Strain along [001] under uniaxial stress required for a chosen uniaxial stress in VMo4Si10 (I4/mmm)

The aim is to find the strain along [001] under uniaxial stress at which VMo4Si10 (I4/mmm) has a uniaxial stress of 3.481 GPa to within 0.700 GPa, using PBEsol in VASP 6.6.1. The settings open to us are limited to -1.6, -0.8, +0.8 and +1.6 %.

We started at +1.6 %, which gives 6.918 GPa. The current value is too high. As more stretching needs more tensile stress, -0.8 % is the sensible next step, and it gives -3.806 GPa. From the last two runs, a linear estimate gives roughly +0.83 %. The run at +0.8 %, the closest available, yields 3.578 GPa. This is close enough to 3.481 GPa, and the search ends after three runs.